## Finding the right biaxial strain in the (001) plane for a chosen mean nearest-neighbour distance in Ba2ZrSnO6 (P4/mmm)

At which biaxial strain in the (001) plane does the mean nearest-neighbour distance of Ba2ZrSnO6 (P4/mmm) reach 2.254 Å, within 0.002 Å? Calculations with PBEsol in Quantum ESPRESSO can answer this. Runs were possible at a fixed set of settings only. These were -2.4, -1.2, 0, +1.2 and +2.4 %.

At 0 %, the calculation gives 2.240 Å. The current value is too low. Here the physics helps, since stretching a crystal usually moves its atoms apart. The next setting is therefore +1.2 %. It gives 2.246 Å. Fitting a straight line to the last two runs gives about +2.8 %. So the next run is at +2.4 %. It gives 2.253 Å. That is within the tolerance, and the search ends.

The following table gathers the runs described above, in the order they were done.

\begin{tabular}{lr}
\hline
strain (\%) & mean nearest-neighbour distance (Å) \\
\hline
0 & 2.240 \\
1.2 & 2.246 \\
2.4 & 2.253 \\
\hline
\end{tabular}